To find a crystal among 12 crystals of space group R3m that contain phosphorus with an elastic constant C44 of 53 GPa (within 1 GPa), I calculated candidates one at a time using SevenNet-l3i5 in SevenNet 0.13.0. Earlier calculations give the mean nearest-neighbour distance of every candidate, listed below.

| candidate | mean nearest-neighbour distance (Å) |
|---|---|
| Al5SbAs3P | 2.4771 |
| Ga6InSb5P2 | 2.5623 |
| Al8Sb3AsP4 | 2.4553 |
| AlBP2 | 2.0572 |
| Ga2In2Sb3P | 2.6218 |
| GaIn3Sb2P2 | 2.6525 |
| GaB3Sb2P2 | 2.1056 |
| Ga5SbAs3P | 2.4684 |
| Al2Ga3As4P | 2.4475 |
| In5SbAs3P | 2.6719 |
| AlGa6As4P3 | 2.4228 |
| Al4GaSb3P2 | 2.5167 |

To pick the next candidate, it helps that earlier results for crystals of space group R3m that contain phosphorus show the elastic constant C44 mostly falling as the mean nearest-neighbour distance rises: a larger mean nearest-neighbour distance tends to mean a lower elastic constant C44.

The first candidate is GaIn3Sb2P2, and its elastic constant C44 comes out as 17 GPa. Too low. Moving to a smaller mean nearest-neighbour distance, the next candidate is AlBP2 at 2.0572 Å, giving 53 GPa. With that, the search is over, since this crystal meets the target within tolerance.